Tuning the density of states near the Fermi level of TaNbN2 (P-6m2) through the thickness of a film with (11-20) faces

We search for the thickness of a film with (11-20) faces that gives TaNbN2 (P-6m2) a density of states near the Fermi level of 0.628 states/eV per atom within 0.020 states/eV per atom. The density of states near the Fermi level is calculated with PBEsol in VASP 6.6.1. Only the settings 4.4, 5.9, 7.4 and 8.9 Å are available for calculation.

Run 1 is at 8.9 Å and gives 0.376 states/eV per atom.

A value that is too low at the end of the range leaves only one direction open. This was the case for the first run. The next run used 5.9 Å. The calculation gave 0.621 states/eV per atom.

This is within the tolerance. The search is complete.